The task is to determine the strain along [1-100] under uniaxial stress that brings the band gap of BN (P6_3/mmc) to 3.108 eV ± 0.004 eV, by calculations with vdW-DF-C09 in SIESTA. Only the settings -3, -2, -1 and 0 % can be computed.

Starting at 0 %, the calculation returns 3.047 eV. A value too low at the extreme setting leaves settings on one side only. Of these, -1 % comes next. Its result is 3.077 eV. A straight line through the last two runs reaches the target at about -2.0 %. The nearest available setting is -2 %, which gives 3.106 eV. With the target at 3.108 eV, the result falls within the tolerance. The search therefore stops.